Tuning the strain along [11-20] under uniaxial stress to reach a chosen volume per atom in Co3IrSi3Ge (R3)

Here is the question. At which strain along [11-20] under uniaxial stress does the volume per atom of Co3IrSi3Ge (R3) reach 11.664 Å³, within 0.007 Å³? We answer it with PBEsol calculations in VASP 6.6.1. The catch is that runs exist for 0, +1, +2 and +3 % and for nothing in between.

At +2 %, the first run gives 11.712 Å³. The value came out too high. What we know is that stretching a crystal usually gives it more volume. So 0 % is the sensible next step. It gives 11.620 Å³. Draw a straight line through the last two runs. It hits the target at about +1.0 %. The nearest setting we can use is +1 %, and it gives 11.665 Å³. That is close enough to the target. The search took three runs.